Which of the crystals of four elements has the wanted density

This search looks among 14 crystals of four elements for a density of 4.9 g/cm³, within 0.2 g/cm³, calculating one candidate at a time with rVV10 in the unnamed plane-wave code. The table lists the mean atomic mass of each candidate, which is already known.

| candidate | structure | mean atomic mass (u) |
|---|---|---|
| WMo3Se6S2 | P3m1 | 84 |
| MgWGe2O5 | P3m1 | 48 |
| WPbSe2S2 | Cm | 102 |
| PtIClO8 | R3 | 44 |
| PtSn2Se2S4 | C2/m | 80 |
| WMoSeS3 | Pm | 76 |
| SrAlSiH | P3m1 | 36 |
| Al2GaB3N6 | P-6m2 | 20 |
| GeBi2Sb2Te7 | P-3m1 | 136 |
| Al4B4PN7 | Pm | 18 |
| AlB5As2N4 | P3m1 | 24 |
| GeBi2Sb2Te7 | P3m1 | 136 |
| H2SeC4N | P2_1/c | 18 |
| W4Te3Se3S2 | P3m1 | 118 |

Among crystals of four elements, a higher mean atomic mass has mostly gone with a higher density in earlier results. The search uses this as a guide. Al4B4PN7 is the first candidate. Its density is 2.5 g/cm³. Since the result is too low, WMoSeS3 is chosen for its higher mean atomic mass (76 u). It gives 6.5 g/cm³. From a linear estimate through the last two results, the target lies near a mean atomic mass of 53 u. The closest remaining candidate is MgWGe2O5, at 48 u, giving 5.5 g/cm³. Using a straight line through the last two results, the target mean atomic mass is about 31 u. Among the remaining candidates SrAlSiH is closest, at 36 u, and yields 3.1 g/cm³. A straight line through the last two results puts the target at a mean atomic mass of about 45 u. Of those left, PtIClO8 comes nearest (44 u), and it gives 4.9 g/cm³. Here the result falls within the tolerance, identifying this crystal as the one looked for.